## Gallium-doped crystals: looking for a chosen substitution energy

Which of 11 gallium-doped crystals has a substitution energy of 4.9 eV, within 0.2 eV? We calculate the substitution energy one candidate at a time with PBEsol in the unnamed code.

For each candidate, the change in volume per atom from earlier calculations is as follows.

```
candidate	crystal structure	defect	change in volume (%)
Si2Ge2SnC	Cm	Ga-doped, cell of 36 atoms	-1.547
Mg3Zn2O5	R-3m	Ga-doped, cell of 40 atoms	1.277
CaNiGe	P4/nmm	Ga-doped, cell of 24 atoms	0.469
ScInSi2O7	C2	Ga-doped, cell of 33 atoms	2.377
Zn3CdSO3	Pm	Ga-doped, +1.5% biaxial strain in the (001) plane, cell of 32 atoms	-1.549
Al2NiPt	I4/mmm	Ga-doped, cell of 32 atoms	0.462
Ru2B3	P6_3/mmc	Ga-doped, cell of 40 atoms	2.721
Cu2GeSe2S	Imm2	Ga-doped, cell of 30 atoms	-0.432
ZrTi2Pb3O9	P4mm	Ga-doped, cell of 30 atoms	0.644
AlAuAsBr	Cc	Ga-doped, cell of 32 atoms	0.367
YB4	P4/mbm	Ga-doped, cell of 40 atoms	4.145
```

To pick the next candidate, it helps that in earlier results for gallium-doped crystals, those with a larger change in volume per atom mostly had a higher substitution energy.

The first candidate is Ga-doped Cu2GeSe2S, and its substitution energy comes out as -0.9 eV. That is too low, so a crystal with a larger change in volume per atom is next: Ga-doped YB4, whose change in volume per atom is 4.145 %. It gives 4.8 eV. This is the crystal we were looking for, so the search stops here.